### Finding a crystal with a given Debye temperature among crystals of space group P4/mmm

We now ask which of 12 crystals of space group P4/mmm has a Debye temperature of 317.64 K, within 10.00 K, calculating the Debye temperature for one candidate at a time with SevenNet-0 in SevenNet.

Earlier calculations provide the mean nearest-neighbour distance for each of the candidates, and we collect these values in the table that follows.

```
candidate  mean nearest-neighbour distance (Å)
BaSrRu2O6                                2.165
Al4Ni3Ru                                 2.528
TaMoC2                                   2.213
ZrNbPb2O6                                2.229
CoSiGe                                   2.370
Sr2NbAlO6                                2.105
Ba2ZrTaO6                                2.249
Pb2SeS                                   3.056
CdGeSe2                                  2.851
GePb3Se4                                 2.980
TaCo2Ru                                  2.618
TaRhIr2                                  2.744
```

Earlier results for crystals of space group P4/mmm show that those with a larger mean nearest-neighbour distance mostly have a lower Debye temperature, and this guides our choice among the candidates.

The search opens with GePb3Se4, whose calculated Debye temperature is 192.18 K.

Since the value is too low, the search turns to a smaller mean nearest-neighbour distance, choosing TaCo2Ru (2.618 Å). It gives 314.58 K.

With this result inside the tolerance, we have found the crystal we were looking for.